Finding the thickness of a film with (11-20) faces that gives Zn2SeS (P3m1) a chosen electron affinity

For Zn2SeS (P3m1), we search for the thickness of a film with (11-20) faces at which the electron affinity equals 3.83 eV within 0.02 eV. All runs use LDA in VASP. Only 3.8, 5.8, 7.7 and 9.6 Å are available as settings for the runs.

We begin with 5.8 Å. The result is 3.74 eV. The value is too low. A single run cannot show the direction, so a second run at 3.8 Å follows and gives 3.38 eV. Since the step went the wrong way, we go to 7.7 Å on the other side and get 3.76 eV. That moves toward the target but falls short, so the next run is at 9.6 Å, which yields 3.82 eV. This matches the target 3.83 eV within the tolerance, so no further run is needed. The search uses four runs.